This section looks for the pressure that brings the maximum instantaneous d-shell moment of MnGaNi2 (I4/mmm) to 3.43 μB within 0.01 μB. Each run is a PBEsol+DMFT calculation in w2dynamics 1.1.5 on the bands of Quantum ESPRESSO 7.5. Before running these calculations, we relaxed all structures with PBEsol. The DMFT results are for the paramagnetic state at 600 K. The settings we are able to run are 0, 5, 10 and 15 GPa, and no others.

At 0 GPa, our first calculation gives 3.53 μB.

The first run, at the outermost setting, gave a value that is too high. With that, the search can only move in one direction. Next comes 10 GPa, with a result of 3.43 μB.

That is close enough to 3.43 μB, and the search ends after two runs.